Let us ask at what biaxial strain in the (001) plane the mean nearest-neighbour distance of Hf2Ti3C2N3 (I4/mmm) equals 2.116 Å, allowing a tolerance of 0.001 Å. The answer comes from calculations with PBE, made in Quantum ESPRESSO. We are restricted to the settings 0, +0.8, +1.6 and +2.4 %, since these are the only ones for which calculations can be run.

We begin at 0 % and obtain 2.130 Å. The first run used a setting at one end of the available range, and its value came out too high. Only the settings on one side of it therefore remain, and the next is +0.8 %, which gives 2.123 Å. The last two runs, joined by a straight line, point to roughly +1.60 %. At +1.6 %, the nearest available setting, the result is 2.116 Å. The result meets the target of 2.116 Å within the tolerance, which ends the search after three runs.

All runs discussed so far are collected in the following table, in the order in which they were carried out.

| strain (%) | mean nearest-neighbour distance (Å) |
|---|---|
| 0 | 2.130 |
| 0.8 | 2.123 |
| 1.6 | 2.116 |